Reaching a wanted volume per atom in In5Cl9 (R-3c): a scan of the biaxial strain in the (0001) plane

At which biaxial strain in the (0001) plane does the volume per atom of In5Cl9 (R-3c) come to 26.4 Å³, within 0.1 Å³? This is answered with calculations using PBEsol in VASP. The choice is limited to -2.4, -1.2, 0, +1.2 and +2.4 %, because runs were possible only at these settings.

At 0 %, the first calculation gives 26.9 Å³.

Up to this point the value was too high. It is known that stretching a crystal usually gives it more volume, so the search moved to -1.2 % and obtained 26.4 Å³.

The difference from the target is within the tolerance, and the search was complete after two runs.